We search 8 crystals of space group P4/mmm for one with a lattice parameter c of 5.308 Å, within 0.050 Å, and calculate the lattice parameter c with PBE+D2 in Quantum ESPRESSO for one candidate at a time. For every candidate, the mean atomic mass is known in advance. The table lists it.

| candidate | mean atomic mass (u) |
|---|---|
| YAlN2 | 36 |
| V2CN | 32 |
| YInN2 | 58 |
| ScAlN2 | 25 |
| LiAsSe2 | 60 |
| Mg2TeSe | 64 |
| ScTiCu2 | 55 |
| YScN2 | 40 |

Among crystals of space group P4/mmm, a higher mean atomic mass mostly goes with a larger lattice parameter c, according to earlier results. The search uses this to pick candidates.

For YInN2, the first candidate, we get 4.800 Å. To bring the value up, we take Mg2TeSe, a crystal with a higher mean atomic mass of 64 u. The result is 5.708 Å. The linear estimate through the last two points is a mean atomic mass of 61 u. The nearest candidate still open is LiAsSe2, with 60 u. The result is 5.287 Å. The result identifies this crystal as the one sought, which completes the search.